Calculations with optB88-vdW in CP2K are used to determine the pressure at which InBSb2 (R3m) has a mean nearest-neighbour distance of 2.42 Å, within 0.01 Å. Runs can be carried out at 0, 1.5, 3 and 4.5 GPa, and at no other settings.

A first calculation is made at 0 GPa and gives 2.47 Å.

Given that pressure usually brings the atoms closer together, and that the present value is too high, the setting 3 GPa follows. Its result is 2.44 Å.

From a straight line through the latest two points, the target is expected at about 5.0 GPa. The next run therefore uses 4.5 GPa, the closest available setting, and yields 2.42 Å.

That value is acceptable, and the search is complete.